The task was to set the thickness of a film with (110) faces so that InRh (CsCl type) had a density of states near the Fermi level of 0.386 states/eV per atom, within 0.008 states/eV per atom. Calculations with PBEsol in SIESTA answered it. Runs were possible only at 6.8, 9, 11.3 and 13.5 Å.

At 6.8 Å, the first run gave 0.562 states/eV per atom.

The first run sat at the edge of the available settings, and its value came out too high. That left one side to search. 9 Å came next and gave 0.501 states/eV per atom.

Still short of the target, but in the right direction. We continued to 11.3 Å, which gave 0.411 states/eV per atom.

That moved toward the target, but too little. We went further, to 13.5 Å. It gave 0.390 states/eV per atom.

The target was 0.386 states/eV per atom, and this result fell within the tolerance. The search ended.